### Finding the biaxial strain in the (0001) plane at which Ti2CN (R-3m) reaches a target density

Question: at which biaxial strain in the (0001) plane does the density of Ti2CN (R-3m) reach 4.89 g/cm³, within 0.01 g/cm³? Calculations with PBE in SIESTA answer it. Runs are possible only at 0, +1, +2 and +3 %.

At 0 %, the first result is 5.10 g/cm³. The value so far is too high. Since stretching a crystal usually lowers its density, the next run uses +1 %. It gives 5.02 g/cm³.

The last two runs, joined by a straight line, point to about +2.6 %. The next run, at +3 %, the nearest available setting, gives 4.88 g/cm³. That is within the tolerance. The search ends after three runs.